At which shear strain between [001] and [110] does the band gap of MgO (rock salt) reach 4.547 eV, within 0.010 eV? We answer this with calculations using PBEsol in GPAW. Runs are available at 0, +1.8, +3.6 and +5.4 % and at no other settings.

Starting at 0 %, the calculation returns 4.620 eV.

The value from the first run, made at the end of the range, is too high. The remaining settings all lie on one side, so +3.6 % comes next. It yields 4.473 eV.

From a linear estimate through the last two runs we get about +1.8 %, so we run at the nearest available setting, +1.8 %. It gives 4.550 eV.

That is within the tolerance, and no further runs are needed.

Below is the full list of runs from the steps above, kept in the order in which they were made.

| strain (%) | band gap (eV) |
|---|---|
| 0 | 4.620 |
| 3.6 | 4.473 |
| 1.8 | 4.550 |